### Tuning the volume per atom of AlGa2As2P (P3m1) by biaxial strain in the (0001) plane

The workflow varies the biaxial strain in the (0001) plane for AlGa2As2P (P3m1). It stops when the calculated volume per atom is within 0.03 Å³ of 22.89 Å³. All runs use GFN1-xTB in tblite. The available settings are limited to -1, -0.5, 0, +0.5 and +1 %.

The first run is at 0 %. It gives 22.74 Å³.
The value so far is too low. Since stretching a crystal usually gives it more volume, the next setting is taken from the side this points to. That setting is +0.5 %. It gives 22.91 Å³.
The result is close enough to the target. The search finishes after two runs.